Which of 12 crystals of two elements has a density of 8.844 g/cm³, within 0.200 g/cm³? We answer this by calculating the density of one candidate after another with PBE in VASP.

Below, each candidate is listed with its known mean atomic mass.

| candidate | structure | mean atomic mass (u) |
|---|---|---|
| Rb2Re | P6/mmm | 119.05 |
| Be2Se3 | P6mm | 50.99 |
| Sr2Ni | Pn-3m | 77.98 |
| K2Ge | P6/mmm | 50.28 |
| ZnCl | zinc blende | 50.41 |
| Hg2O | Pmmm | 139.06 |
| Al4Cu | Cmmm | 34.29 |
| GaH | P4/mmm | 35.37 |
| TiBe2 | fluorite | 21.96 |
| GaCo | rock salt | 64.33 |
| InB2 | R-3m | 45.48 |
| Mo3S | Cu3Au type | 79.98 |

The choice of candidates follows a trend from earlier results for crystals of two elements: a higher mean atomic mass mostly comes with a higher density.

TiBe2 is calculated first and gives a density of 2.587 g/cm³. This is below the target, so a crystal with a higher mean atomic mass is next: Mo3S, with 79.98 u. It gives 8.813 g/cm³. With a result matching 8.844 g/cm³, this crystal is the one sought, identified after two runs.